Target minimum direct gap across crystals that contain gallium

Which of 11 crystals that contain gallium has a minimum direct gap of 3.739 eV, within 0.090 eV? The minimum direct gap is calculated with PBE0 in VASP 6.6.1, one candidate at a time. Before these calculations, all structures had been relaxed with PBEsol.

For guidance, the mean atomic mass of each candidate is given here.

```
candidate,structure,mean atomic mass (u)
GaTlCu2S4,I-4,66.18
Cs2GaInSe4,I-42m,95.78
ScGaN2,P-4m2,35.67
GaIn3P4,P-43m,67.26
Ga2AsP,P-4m2,61.34
Ga2AsP,R3m,61.34
Sc2GaN3,P-3m1,33.61
GaInBi2O6,P-6m2,69.85
Ga3SbAsP,P3m1,72.80
GaInCu2O4,P-3m1,46.95
Al2Ga4As5P,P3m1,61.54
```

Among crystals that contain gallium, earlier results link a higher mean atomic mass to a smaller minimum direct gap in most cases. The search uses this.

For Al2Ga4As5P, the first candidate, the minimum direct gap comes out as 2.322 eV. Too low, so the search moves to a lower mean atomic mass and takes ScGaN2 (35.67 u), which yields 4.775 eV. By a linear estimate from the last two results, the target lies near a mean atomic mass of 46.60 u. The closest candidate left is GaInCu2O4 (46.95 u), which yields 3.825 eV. With this result, the crystal sought is found after three runs.